**Search over biaxial strain in the (001) plane for a target in-plane stress of Hf2TaNbC4 (C2/m)**

This search looks for the biaxial strain in the (001) plane at which Hf2TaNbC4 (C2/m) reaches an in-plane stress of −10.3 GPa, within 2.0 GPa. I ran the calculations with r2SCAN in VASP 6.6.1. I can only run calculations at the following settings: -3, -1.5, +1.5 and +3 %.

Starting point: −3 %, result −22.7 GPa. The last value was too low. Because more stretching needs more tensile stress, I chose −1.5 % for the next run, and it gave −10.6 GPa. At −1.5 % I obtained −10.6 GPa, which meets the target. In total I needed two runs.